This section describes a search: at which pressure does the density of MoSn4S10 (P-3m1) come to 4.89 g/cm³, within 0.03 g/cm³? The calculations were done with rVV10, using the unnamed plane-wave code. We can run the calculation at 0, 2, 4 and 6 GPa, and at no other setting.

We start at 0 GPa and obtain 4.37 g/cm³. The result so far is too low, and pressure raises the density. On that basis the search continues with 4 GPa, which returns 4.76 g/cm³. A linear estimate from the last two runs puts the target near 5.3 GPa. We run at 6 GPa, the closest setting available, and get 4.90 g/cm³. With this result inside the tolerance, the search is complete. It took three runs in total.